# Screening crystals of space group Imm2 for a target density of states near the Fermi level

Which of 11 crystals of space group Imm2 has a density of states near the Fermi level of 0.052 states/eV per atom, within 0.010 states/eV per atom? To find out, we calculate the density of states near the Fermi level of one candidate after another with LDA in GPAW.

For each candidate, the volume per atom is already known from previous calculations. The values are:

| candidate | volume per atom (Å³) |
|---|---|
| SrCdCuO3 | 12.6 |
| Nb2AsP | 16.0 |
| NbMoAs2 | 16.1 |
| AlCuPt | 13.1 |
| CoNiRuSi6 | 13.2 |
| SrCuPbO3 | 14.0 |
| Si2Ge2SnC | 18.6 |
| HfTaVC3 | 10.5 |
| HfTaNbC3 | 11.1 |
| Si4GeC | 16.6 |
| BaSrCuO3 | 15.1 |

In earlier results for crystals of space group Imm2, crystals with a larger volume per atom were mostly found to have a lower density of states near the Fermi level. This is taken into account when selecting the next candidate.

The first candidate is CoNiRuSi6, and its density of states near the Fermi level comes out as 0.338 states/eV per atom.

The result lies above the target. We therefore move to a larger volume per atom and calculate Si2Ge2SnC (18.6 Å³), which yields 0.023 states/eV per atom.

This is too low, so a crystal with a smaller volume per atom is next: Si4GeC, whose volume per atom is 16.6 Å³. It gives 0.050 states/eV per atom.

Since this is within the tolerance of the target, no further crystals need to be examined.